### Looking through crystals that contain tin for a given band gap

So here's the problem: of 10 crystals that contain tin, which one has a band gap of 0.827 eV, to within 0.070 eV? We'll compute the band gap one candidate at a time, with LDA in GPAW 26.7.0. One thing to keep in mind: the structures were relaxed beforehand with a different method, PBE. For each candidate the mean atomic mass is already available, as listed below.

| candidate | structure | mean atomic mass (u) |
|---|---|---|
| CoCu2SnTe4 | C2 | 102 |
| MgSnS2 | P4/mmm | 52 |
| SiGeSn | Pm | 73 |
| Zr3Sn3N8 | Imm2 | 53 |
| LiCuSn2 | P-3m1 | 77 |
| Zr2Si2GeSnN8 | Pm | 39 |
| CoNiSn2 | P4/mmm | 89 |
| ZnSnF6 | Pm | 37 |
| Sr2ZrSnO6 | P4/mmm | 48 |
| Ge2SnTeSe2 | P3m1 | 92 |

So for crystals that contain tin, the earlier results suggest a rule: when the mean atomic mass is higher, the band gap is mostly smaller. We use that to pick candidates.

1. Let's begin with CoNiSn2. Its band gap is 0.000 eV.
2. The result is below the target, so we pick a crystal with a lower mean atomic mass, namely LiCuSn2 at 77 u, and get 0.000 eV.
3. We're under the target, so the next candidate should have a lower mean atomic mass. Zr3Sn3N8 has 53 u, and it comes out at 0.839 eV.

This is close enough to the target of 0.827 eV, so the search can stop with this crystal.